Question: what biaxial strain in the (0001) plane gives Al2SeS (P-6m2) a band gap of 1.73 eV, within 0.01 eV? The runs below use HSE06@PBE as implemented in GPAW. The geometries come from an earlier relaxation with PBE+D3(BJ). Available settings: 0, +1.5, +3 and +4.5 %. Calculations at other settings are not possible.

I start at 0 % and obtain 2.02 eV. My first run used the setting at one end of the range, and its result came out too high. That leaves only settings on one side, so I ran +1.5 % next, which gives 1.92 eV. A linear estimate from the two latest runs gives about +4.3 %. The closest setting I can use is +4.5 %. It gives 1.73 eV. It matches the target of 1.73 eV within the tolerance. Search complete.

Below are the runs described above, listed from first to last.

| strain (%) | band gap (eV) |
|---|---|
| 0 | 2.02 |
| 1.5 | 1.92 |
| 4.5 | 1.73 |